Determination of the biaxial strain in the (0001) plane at which WSe2 (P6_3/mmc) attains a prescribed density

The biaxial strain in the (0001) plane at which the density of WSe2 (P6_3/mmc) reaches 9.92 g/cm³, within 0.03 g/cm³, is determined from calculations with GFN1-xTB in tblite. Runs are possible at -1.6, -0.8, 0, +0.8 and +1.6 % only, and no other settings were considered.

The initial run is performed at −0.8 % and gives 10.18 g/cm³. It is known that stretching a crystal usually lowers its density. With the value so far too high, 0 % was therefore calculated next, giving 10.04 g/cm³. A linear estimate from the last two runs places the target at about +0.69 %. The calculation is therefore performed at +0.8 %, the closest available setting, and yields 9.90 g/cm³. This result meets the target within the tolerance. The search was accordingly concluded, three runs having been made in all.